**Tuning the minimum direct gap of Zn2SiO4 (I-42d) by thickness of a film with (110) faces**

We looked for the thickness of a film with (110) faces at which Zn2SiO4 (I-42d) has a minimum direct gap of 2.37 eV, to within 0.03 eV, using PBEsol in VASP. Only the settings 5, 7.5, 9.9 and 12.4 Å were available for the runs.

The search began at 5 Å. The result was 2.78 eV. After the first run at the end of the range gave too high a value, the only settings left were on one side of it. We ran 9.9 Å next. The result was 2.27 eV. The target was bracketed by 5 Å and 9.9 Å. We ran 7.5 Å next, between the two, and obtained 2.37 eV. With that, the target was met and the search was closed.